**Finding the pressure that gives KLaSn2O6 (P4/mmm) a chosen density**

At which pressure does the density of KLaSn2O6 (P4/mmm) come to 6.267 g/cm³, within 0.020 g/cm³? We determine this with WC in SIESTA 5.4.2. Only the settings 0, 2.5, 5, 7.5 and 10 GPa are open to calculation.

The search begins at 0 GPa, where the result is 6.176 g/cm³.

The current result is too low. It is known that pressure raises the density. The search accordingly steps to 5 GPa, where the value becomes 6.374 g/cm³.

A straight line through the two latest results crosses the target near 2.3 GPa. We therefore calculate at 2.5 GPa, the nearest setting, and get 6.277 g/cm³.

This lies within the tolerance of the target, so the search ends.

For reference, the table below collects every run from the preceding paragraphs in chronological order.

| pressure (GPa) | density (g/cm³) |
|---|---|
| 0 | 6.176 |
| 5 | 6.374 |
| 2.5 | 6.277 |